At which biaxial strain in the (0001) plane does the volume per atom of ZrTiN2 (R-3m) reach 10.761 Å³, within 0.020 Å³? We answer this with calculations using PBEsol in VASP. For this question, the set of allowed settings is fixed: -1.6, -0.8, 0, +0.8 and +1.6 %.

The first setting tried is 0 %, which gives 10.571 Å³. At this point the result is too low. It is known that stretching a crystal usually gives it more volume. Applying this, the next setting is +1.6 %, and the run gives 10.771 Å³.

No further runs are needed, because this value is within the tolerance. In total, the search took two runs. If we interpolate between the runs, the setting for exactly 10.761 Å³ is about +1.520 %.